Calculations with PET-OMat-S in UPET 0.3.1 are used to find the thickness of a film with (001) faces at which MgAl2Cu (Cmcm) has a surface energy of 1.447 J/m², to within 0.005 J/m². No settings other than 3.5, 7, 10.6 and 14.1 Å were considered in the runs.

At 14.1 Å, the first run yields 1.352 J/m². Since the value at the extreme setting was already too low, the search is limited to the settings on one side. 10.6 Å is tried next and gives 1.355 J/m².

The last step went the right way but not far enough, so 7 Å, further on, is tried next. It gives 1.360 J/m². Since the last step fell short, the setting is moved further in the same direction, to 3.5 Å. This yields 1.449 J/m². The target of 1.447 J/m² is met within the tolerance, and the search is stopped.

The complete sequence of runs is given in the table below.

```
thickness (Å)  surface energy (J/m²)
14.1                           1.352
10.6                           1.355
7                              1.360
3.5                            1.449
```